The c-axis lattice thermal conductivity at 300 K of 13 crystals of space group P-4m2 is computed candidate by candidate at the PET-OMAD-S level in UPET until a value of 21 W/(m K) within 3 W/(m K) is obtained.

Known values of the mean atomic mass are given for all candidates in the following table.

```json
[
  {"candidate": "Cd3HgS4", "mean atomic mass (u)": 83.26},
  {"candidate": "ZnBeS2", "mean atomic mass (u)": 34.63},
  {"candidate": "In2AsP", "mean atomic mass (u)": 83.88},
  {"candidate": "AlGa2InAs4", "mean atomic mass (u)": 72.62},
  {"candidate": "In2SbP", "mean atomic mass (u)": 95.59},
  {"candidate": "ScAl2Ga3N6", "mean atomic mass (u)": 32.68},
  {"candidate": "MgCd3O4", "mean atomic mass (u)": 53.19},
  {"candidate": "ZnBeSe2", "mean atomic mass (u)": 58.08},
  {"candidate": "AlBN2", "mean atomic mass (u)": 16.45},
  {"candidate": "Be4Te3Se", "mean atomic mass (u)": 62.23},
  {"candidate": "GaAlN2", "mean atomic mass (u)": 31.18},
  {"candidate": "Al3InAs2P2", "mean atomic mass (u)": 50.94},
  {"candidate": "Zn3HgS4", "mean atomic mass (u)": 65.62}
]
```

In previous results for crystals of space group P-4m2, the mean atomic mass and the c-axis lattice thermal conductivity at 300 K tend to move in opposite directions, so a higher mean atomic mass is taken to indicate a lower c-axis lattice thermal conductivity at 300 K when candidates are selected. Calculation of the first candidate, Al3InAs2P2, gives 9 W/(m K). A lower mean atomic mass is sought next because the value is too low, and ZnBeS2, with a mean atomic mass of 34.63 u, gives 22 W/(m K). The target of 21 W/(m K) is thus met by this crystal, and no further candidates were examined.